For MgO (rock salt), the strain along [111] under uniaxial stress is varied until the density equals 3.582 g/cm³ within 0.004 g/cm³. All runs use PET-MAD-S 1.6 in UPET. Only the settings 0, +1, +2 and +3 % can be used for runs.

The search begins at 0 %, which gives 3.607 g/cm³. The value so far is too high. Since stretching a crystal usually lowers its density, +2 % was run next. It gave 3.553 g/cm³. The last two runs, joined by a straight line, point to about +0.9 %. At +1 %, the nearest available, 3.580 g/cm³ is obtained. The target is reached within the tolerance, and the search is stopped.